Biaxial strain in the (0001) plane as a control on the volume per atom of Na2SeO3 (P321)

At which biaxial strain in the (0001) plane does the volume per atom of Na2SeO3 (P321) reach 14.439 Å³, within 0.020 Å³? We answer this with PBEsol calculations in VASP. The choice of settings is limited to 0, +0.75, +1.5 and +2.25 %.

A first run at 0 % returns 14.271 Å³. It is known that stretching a crystal usually gives it more volume. The value so far is too low, so the next run uses +1.5 %, with a result of 14.585 Å³. The last two runs define a line that meets the target near +0.80 %. Running at +0.75 %, the nearest setting, gives 14.428 Å³. The value is close enough to the target, so the search ends after three runs.